This search looks for a crystal with a band gap of 3.79 eV, within 0.10 eV, among 12 crystals of four elements. The band gap is calculated with G0W0@PBE in VASP 6.6.1, one candidate at a time. PBEsol was used for an earlier relaxation of the crystal structures.

The following table lists the mean atomic mass of the candidates, which is already known.

\begin{tabular}{lrr}
\hline
candidate & structure & mean atomic mass (u) \\
\hline
Ca2TiSiO6 & P4/mmm & 25.2 \\
CaScGaC2 & P-4m2 & 35.8 \\
MgCdHgS3 & P3m1 & 72.2 \\
Rb2SnBr2Cl4 & I4/mmm & 65.7 \\
ScAl2GaN4 & I-4 & 28.1 \\
YSc2GaN4 & I4/mmm & 38.1 \\
CsKMgSe2 & P-4m2 & 70.9 \\
Al2GaBN4 & Pmm2 & 23.8 \\
Ba2LiReO6 & Fm-3m & 56.4 \\
K2TaNbO6 & Pmm2 & 44.8 \\
Al2In2AsP3 & Pm & 56.4 \\
AlGaB2N4 & P3m1 & 21.8 \\
\hline
\end{tabular}

In earlier results for crystals of four elements, the mean atomic mass and the band gap mostly move in opposite directions. Candidates with a higher mean atomic mass are therefore expected to have a smaller band gap. This guides the choice.

The first candidate is MgCdHgS3. Its band gap comes out as 1.34 eV. The value falls short of the target. A crystal with a lower mean atomic mass is chosen next: YSc2GaN4, at 38.1 u. It gives 1.35 eV. The result lies below the target. The search moves to a lower mean atomic mass. The next candidate is Al2GaBN4, with 23.8 u. It yields 3.99 eV. A linear estimate from the last two results points to a mean atomic mass of about 24.9 u. The closest remaining candidate is Ca2TiSiO6, with 25.2 u. Its result is 3.80 eV. With 3.80 eV, Ca2TiSiO6 meets the target. In total, four runs were made.